The aim is to identify, among 8 crystals that contain molybdenum, a crystal whose formation energy is -0.63 eV/atom within 0.04 eV/atom. Calculations with PBE in VASP are performed on one candidate at a time. The table below gives the mean atomic mass, known in advance, for every candidate.

\begin{tabular}{lrr}
\hline
candidate & structure & mean atomic mass (u) \\
\hline
AgMo & Pmma & 101.91 \\
NbMo7N8 & P3m1 & 54.79 \\
Nb2V2MoC5 & R-3m & 44.37 \\
CoIrW3Mo3 & R3 & 136.32 \\
Mo3SiC4 & P-43m & 45.50 \\
VWMo2O8 & Pmmm & 46.22 \\
Cd3Mo & Cu3Au type & 108.30 \\
Nb2V2WMo & C2/m & 94.58 \\
\hline
\end{tabular}

Among crystals that contain molybdenum, previous calculations indicate that a higher mean atomic mass generally accompanies a higher formation energy. The search is directed accordingly.

The first candidate is AgMo, and its formation energy comes out at 0.51 eV/atom. The value lies above the target. The next candidate is therefore VWMo2O8, with a lower mean atomic mass of 46.22 u, and its calculation yields -1.99 eV/atom. As the result is too low, Nb2V2WMo is chosen next, its mean atomic mass of 94.58 u being higher. It produces -0.06 eV/atom. Because this value is above the target, the next calculation concerns NbMo7N8, whose mean atomic mass is lower, at 54.79 u. It returns -0.51 eV/atom. The search ended without a match. The results obtained and the rule that guided the search indicate that the sought crystal would have a mean atomic mass between 46.22 u and 54.79 u, yet none of the remaining candidates falls within that range. The closest result was that of NbMo7N8, at -0.51 eV/atom.